Among 9 crystals of space group P-43m that contain phosphorus, we search for one with a volume per atom of 27.762 Å³ within 0.300 Å³. Candidates are computed one by one using PET-OMat-S+D3(BJ) in UPET 0.3.1. Known values of mean atomic mass for all candidates are given in the following table.

| candidate | mean atomic mass (u) |
|---|---|
| In4Sb3P | 106.94 |
| In4BiP3 | 95.15 |
| In4SbP3 | 84.25 |
| Al4As3P | 45.46 |
| Al4Sb3P | 63.02 |
| Ga4As3P | 66.83 |
| In4As3P | 89.38 |
| Ga3InP4 | 55.99 |
| In4AsP3 | 78.39 |

Within crystals of space group P-43m that contain phosphorus, previous results link a higher mean atomic mass mostly to a larger volume per atom. The next candidate is chosen with this in mind.

Starting with Al4Sb3P yields 26.641 Å³. Next is Ga4As3P, whose mean atomic mass of 66.83 u is higher. Its result is 22.228 Å³. For Ga4As3P, the value departs from the target despite the guidance from mean atomic mass. Other factors evidently matter, and the search goes on. A higher mean atomic mass is needed, and In4BiP3 (95.15 u) is calculated next, returning 28.482 Å³. The linear estimate for mean atomic mass is about 91.89 u. Of the remaining candidates, In4As3P (89.38 u) is nearest and returns 27.819 Å³. This crystal is the one sought, and the search ends after four runs.